Goal: find the thickness of a film with (100) faces at which the mean nearest-neighbour distance of MnAlGe (P4/nmm) reaches 2.490 Å, within 0.001 Å. We run PBEsol calculations in VASP. The setup allows runs at 3.8, 5.8, 7.7 and 9.6 Å and at no other settings.

At 7.7 Å the calculation returns 2.474 Å.
Below target, direction unknown. Second run at 5.8 Å: 2.481 Å.
The last step goes the right way but not far enough. We move on to 3.8 Å and get 2.490 Å.
The result falls within the tolerance, and the search ends.

All runs so far appear here in order:

| thickness (Å) | mean nearest-neighbour distance (Å) |
|---|---|
| 7.7 | 2.474 |
| 5.8 | 2.481 |
| 3.8 | 2.490 |